A target ionisation energy among films with (100) faces

We have 11 films with (100) faces. We want one whose ionisation energy is 4.552 eV, give or take 0.090 eV. Candidates are calculated one by one with PBE in CP2K 2026.2. The table shows the band gap for every candidate, taken from earlier calculations.

| candidate | crystal structure | film | band gap (eV) |
|---|---|---|---|
| Pb3TeSe2(100) | Immm | 6.4 Å | 1.169 |
| Sr2MgB2O6(100) | C2/m | 12.0 Å | 3.382 |
| SrBrF(100) | P4/nmm | 6.3 Å | 3.846 |
| SiGe2(100) | C2/m | 18.0 Å, H-capped | 0.695 |
| Al3AsP2(100) | Imm2 | 11.8 Å | 1.210 |
| ZrTiO4(100) | C2/m | 5.1 Å | 2.292 |
| CuBiTeO(100) | P4/nmm | 8.1 Å | 0.177 |
| Ba4In2Te2S5(100) | P4/mbm | 4.2 Å | 1.632 |
| WO3(100) | P4/ncc | 5.3 Å | 2.641 |
| AlGa2InO6(100) | – | 12 Å, In at the surface | 2.192 |
| Zn3SO2(100) | Imm2 | 7.0 Å | 1.788 |

Among films with (100) faces, a larger band gap mostly goes with a higher ionisation energy. We use this to choose the next candidate.

The first candidate is ZrTiO4(100). Its ionisation energy comes out at 5.901 eV. A smaller band gap should bring the value down. So we try Al3AsP2(100), at 1.210 eV. The result is 5.733 eV. Too high. The next candidate should have a smaller band gap. We take CuBiTeO(100) (0.177 eV), which gives 3.829 eV. A straight line through the last two results puts the target at a band gap of about 0.569 eV. Of the candidates left, SiGe2(100) comes nearest, at 0.695 eV, and it gave 4.367 eV. The last two results, joined by a straight line, point to a band gap of roughly 0.873 eV. Next: Pb3TeSe2(100) (1.169 eV), result 4.531 eV. That matches 4.552 eV. The search ends after five runs.